At what biaxial strain in the (010) plane does Mo2Te3S (Imm2) get a mean nearest-neighbour distance of 2.6547 Å, within 0.0008 Å? Calculations with optB88-vdW in CP2K answer that. Settings other than -1, -0.5, 0, +0.5 and +1 % could not be run, so only those values are covered.

The first run, at -0.5 %, gives 2.6585 Å.

The value so far is too high. Since stretching a crystal usually moves its atoms apart, the next setting to try is -1 %, which gave 2.6548 Å.

Close enough: the result is within tolerance, and two runs were needed in total.